The question is at which biaxial strain in the (0001) plane the in-plane stress of HfTe2 (CdI2 type) comes to 0.8 GPa, within 0.2 GPa. It was answered by calculations with PBE+D3(BJ) using the unnamed code. Results can be obtained at -2, -1, +1 and +2 %, and at no other settings.

At +2 %, the first calculation yielded 1.6 GPa.

The result up to this point was too high. This, together with the fact that more stretching needs more tensile stress, led to +1 % being calculated next, and 0.8 GPa was obtained.

This result is within the tolerance, so the search was concluded.